This record asks which of 15 crystals of space group Cm has a minimum direct gap of 0.755 eV, to within 0.100 eV. The minimum direct gap is calculated for one candidate at a time with PBE in Quantum ESPRESSO 7.5. The table below lists the formation energy of each candidate, taken from earlier calculations.

```
candidate    formation energy (eV/atom)
Hg4B3SbO10                       -1.239
GaInS3                           -0.592
Al4In3As2P5                      -0.419
Y2In3BP6                         -0.383
Pb6Se5S                          -0.489
Rb6ScAlO6                        -1.926
Zn4B3SbO10                       -1.748
Al3GaIn2As6                      -0.367
ZrTi5N4O6                        -2.377
Na5Sb5P6H2                       -0.076
AlGaIn3N5                        -0.265
InAlN2                           -0.570
Cd4B3SbO10                       -1.649
AlGa5N6                          -0.611
Ti3GeO8                          -2.665
```

Among crystals of space group Cm, a higher formation energy has mostly gone with a smaller minimum direct gap in earlier results. The search used this as a guide. The first candidate is Zn4B3SbO10, with a minimum direct gap of 3.031 eV. The value is above the target, so Na5Sb5P6H2 is chosen for its higher formation energy of -0.076 eV/atom. Its result is 0.771 eV. That matches 0.755 eV closely enough, so the search stops after two runs.